## Biaxial strain in the (001) plane required for a given density of CoNi2PdSi4 (Pm)

Calculations with PET-MAD-S 1.6 in UPET determine which biaxial strain in the (001) plane brings the density of CoNi2PdSi4 (Pm) to 6.447 g/cm³, within 0.020 g/cm³. The settings at which a run can be performed are -3, -1.5, 0, +1.5 and +3 %, and no intermediate values are available.

The first run, at 0 %, gives 6.552 g/cm³. The current value is too high. Since stretching a crystal usually lowers its density, the next run moves to +1.5 %, which gives 6.452 g/cm³. The value is within the tolerance. The search ends.